So, for PtIr7 (Cmmm), we're looking for the biaxial strain in the (010) plane where the in-plane stress comes out at 7.720 GPa, within 2.000 GPa. Each run is a PET-OMAD-S calculation in UPET. Here the choice is fixed in advance: a run is possible at -2.4, -1.2, +1.2 and +2.4 % and at no other setting.

We start at +2.4 % and get 13.487 GPa. Here is the reasoning. The value is too high, and more stretching needs more tensile stress. Following that, we pick +1.2 % and get 7.348 GPa. So we are within the tolerance of the target and can stop here. Between the runs, an interpolation puts exactly 7.720 GPa at about +1.27 %.